**Selection of a crystal from crystals of two elements by its effective electron mass**

For 10 crystals of two elements, the aim is to find one with an effective electron mass of 0.6 mₑ (tolerance 0.1 mₑ). The effective electron mass was obtained one candidate at a time, using PBE in VASP. The structures used were not relaxed with the present method but had been relaxed earlier with PBEsol.

Values of minimum direct gap known from earlier calculations are listed below for each candidate:

| candidate | minimum direct gap (eV) |
|---|---|
| RuAs4 (P-1) | 0.685 |
| HfO2 (Pca2_1) | 4.583 |
| Si4Ge (R3m) | 1.289 |
| ZnTe (P6_3mc) | 1.373 |
| Sn3N4 (I-43d) | 0.340 |
| Si7Ge (R3m) | 1.325 |
| Si3Ge7 (R3m) | 0.361 |
| BaI2 (Pnma) | 3.248 |
| BaF2 (Pnma) | 7.148 |
| SiO2 (P4_32_12) | 5.611 |

Previous results on crystals of two elements were used as a guide. For these, a larger minimum direct gap has mostly been accompanied by a larger effective electron mass. Starting with HfO2, a value of 1.9 mₑ is found. This is too high, so a crystal with a smaller minimum direct gap is taken next: Sn3N4, with a minimum direct gap of 0.340 eV. It gives 0.1 mₑ. A linear estimate from the last two results places the target near a minimum direct gap of 1.519 eV. The closest remaining candidate is ZnTe, at 1.373 eV, which gives 0.1 mₑ. Too low a value is obtained, so the search moves to a larger minimum direct gap. BaI2, at 3.248 eV, gives 0.6 mₑ. The result lies within tolerance, so this is the crystal being searched for.